**Candidate search for a given effective electron mass among crystals of space group Cm**

Which of 10 crystals of space group Cm has an effective electron mass of 0.20 mₑ, within 0.01 mₑ? The effective electron mass is calculated with r2SCAN in VASP for one candidate at a time. The crystal structures were relaxed beforehand with PBEsol.

The table below lists the minimum direct gap of every candidate, taken from earlier calculations.

| candidate | minimum direct gap (eV) |
|---|---|
| Sc2GaInO6 | 3.4 |
| Sc2InBN4 | 1.3 |
| YScGaN3 | 2.2 |
| Al3Ga2BN6 | 3.6 |
| InAlN2 | 2.4 |
| GaInN2 | 1.1 |
| Al4GaSb5 | 1.6 |
| Mg2GeSnO6 | 1.0 |
| Sc2GaBiO6 | 2.7 |
| Al3InCd2O8 | 1.7 |

For crystals of space group Cm, earlier results indicate that minimum direct gaps and effective electron masses mostly rise together. Candidates are chosen accordingly.

Starting with Sc2GaInO6, the calculation gives 0.43 mₑ. Above target. InAlN2, whose minimum direct gap is smaller at 2.4 eV, gives 0.19 mₑ. With a target of 0.20 mₑ, this crystal meets the criterion, and no further crystals are needed.